Choosing the strain along [100] under uniaxial stress for a target volume per atom in Si5Ge4SnC2 (Cm)

This section looks for the strain along [100] under uniaxial stress that brings the volume per atom of Si5Ge4SnC2 (Cm) to 18.700 Å³ within 0.010 Å³. Each run is a PBE calculation in GPAW. The settings we are able to run are 0, +0.8, +1.6 and +2.4 %, and no others.

Our starting point is +1.6 %, with a result of 18.844 Å³. A value that is too high has to be corrected, and because stretching a crystal usually gives it more volume, the correction means going to +0.8 %. That run gives 18.771 Å³.

A linear estimate from the last two runs points to about +0.02 %. We take 0 %, the closest available setting, and get 18.700 Å³. That falls within the tolerance, so the search is finished.